Which pressure gives KI (rock salt) a volume per atom of 36.436 Å³? A deviation of up to 0.400 Å³ is accepted. The volume per atom is calculated with MS2 in GPAW. Calculations can be done for 0, 1, 2, 3 and 4 GPa and for no other setting.

The first setting tried is 1 GPa. It yields 41.542 Å³. The value so far is too high. Since pressure lowers the volume per atom, the next setting is 3 GPa. It gives 37.810 Å³. The linear estimate from the last two runs is about 3.7 GPa. We take 4 GPa, the nearest available, and obtain 36.469 Å³. That is within the tolerance, so no further run is needed. Total: three runs.